Which biaxial strain in the (001) plane gives AlGa2N3 (Cm) a density of 5.117 g/cm³? The tolerance is 0.007 g/cm³. Runs with PBE in VASP settle this. Each run must use one of the settings -0.75, 0, +0.75 and +1.5 %.

The first run, at +0.75 %, gives 5.020 g/cm³. The result up to now is too low. The relevant fact is that stretching a crystal usually lowers its density. This points toward -0.75 %. At -0.75 % the value is 5.119 g/cm³. The result matches the target of 5.117 g/cm³ within the tolerance. The search stops after two runs.